Matching a set electron affinity within a group of films that contain oxygen

We look among 10 films that contain oxygen for an electron affinity of 3.610 eV within 0.200 eV, calculating one candidate after another with r2SCAN+D3(BJ) in VASP. All structures had been relaxed with r2SCAN first.

From earlier calculations, the candidates have the following band gaps.

```json
[
  {"candidate": "Cu2SiO4(101)", "crystal structure": "I-42m", "film": "3.9 Å", "band gap (eV)": 0.3},
  {"candidate": "CdO(001)", "crystal structure": "rock salt", "film": "4.7 Å", "band gap (eV)": 0.4},
  {"candidate": "SiGeO4(001)", "crystal structure": "P-42_1m", "film": "16.7 Å", "band gap (eV)": 1.6},
  {"candidate": "Na3BiO4(010)", "crystal structure": "P2/c", "film": "13.4 Å", "band gap (eV)": 1.5},
  {"candidate": "CaSO4(001)", "crystal structure": "Cmcm", "film": "14.0 Å", "band gap (eV)": 6.4},
  {"candidate": "GeO2(001)", "crystal structure": "P4_12_12", "film": "5.4 Å", "band gap (eV)": 2.8},
  {"candidate": "Sb2O3(001)", "crystal structure": "Pccn", "film": "10.8 Å", "band gap (eV)": 2.1},
  {"candidate": "KClO3(010)", "crystal structure": "P2_1/m", "film": "11.2 Å", "band gap (eV)": 5.8},
  {"candidate": "NaHO(010)", "crystal structure": "P2_1/m", "film": "11.8 Å", "band gap (eV)": 3.2},
  {"candidate": "LuInO3(10-11)", "crystal structure": "R-3", "film": "9.2 Å", "band gap (eV)": 2.2}
]
```

Guide: for films that contain oxygen, earlier results show a smaller electron affinity mostly where the band gap is larger. The first run, for NaHO(010), gives 1.109 eV. Too low. Next is CdO(001), whose band gap is smaller (0.4 eV). Result: 4.598 eV. Linear estimate from the last two results: band gap about 1.2 eV. Closest remaining: Na3BiO4(010) at 1.5 eV, result 3.529 eV. This matches 3.610 eV within the tolerance, so this crystal is the one looked for.